I looked for the share of Se replaced by S that brings the longitudinal speed of sound of GaAgHg2Se4 (I-42m) to 3.506 km/s, within 0.020 km/s, using PBEsol in VASP 6.6.1. Runs are limited to 0, 25, 50, 75 and 100 %, and no other settings are available.

The first setting tried is 75 %, which gives 3.608 km/s.

The value is above the target, but a single run doesn't show the direction. A second run at 25 % gives 3.383 km/s.

From the last two runs, a linear estimate gives about 52 %. The next run is at 50 %, the closest setting available, and it gives 3.504 km/s.

That sits within the tolerance of the target, so no further runs are needed. Total: three runs.

Here is the complete set of runs in the order they were made:

\begin{tabular}{lr}
\hline
share replaced (\%) & longitudinal speed of sound (km/s) \\
\hline
75 & 3.608 \\
25 & 3.383 \\
50 & 3.504 \\
\hline
\end{tabular}